Which of 15 crystals that contain indium has a formation energy of -0.87 eV/atom, within 0.03 eV/atom? To find out, I calculated the formation energy for one candidate at a time. I used PET-OMAD-S in UPET.

The next table shows one value per candidate. It is the volume per atom, taken from earlier calculations.

<table>
<tr><th>candidate</th><th>volume per atom (Å³)</th></tr>
<tr><td>ScInN2 (P4/nmm)</td><td>11.872</td></tr>
<tr><td>Ga4In3Sb7 (R3m)</td><td>31.122</td></tr>
<tr><td>LuInN2 (P3m1)</td><td>15.775</td></tr>
<tr><td>GaIn2N3 (I-4m2)</td><td>14.048</td></tr>
<tr><td>Ga3In2Sb2As3 (Imm2)</td><td>27.172</td></tr>
<tr><td>Al2In2Sb3As (Amm2)</td><td>30.041</td></tr>
<tr><td>In3SbAs2 (Imm2)</td><td>30.233</td></tr>
<tr><td>BaMgIn3 (I-4m2)</td><td>28.548</td></tr>
<tr><td>InPt4Sb (C2/m)</td><td>19.098</td></tr>
<tr><td>In3SbAsP (Imm2)</td><td>29.227</td></tr>
<tr><td>CaIn2Sn (P4/mmm)</td><td>25.093</td></tr>
<tr><td>AlInSbAs (P3m1)</td><td>28.599</td></tr>
<tr><td>ScInN2 (R3m)</td><td>14.819</td></tr>
<tr><td>YScIn2N4 (R-3m)</td><td>12.606</td></tr>
<tr><td>Al2InP3 (Imm2)</td><td>21.941</td></tr>
</table>

The choice of candidate follows earlier results. For crystals that contain indium, the volume per atom and the formation energy mostly rise together.

For the first run, I chose Ga4In3Sb7. Its calculated formation energy is -0.08 eV/atom. This result is too high. So the next candidate should have a smaller volume per atom. I chose YScIn2N4, with a volume per atom of 12.606 Å³. It gives -0.89 eV/atom. The target of -0.87 eV/atom is met within the tolerance. The search over crystals took two runs.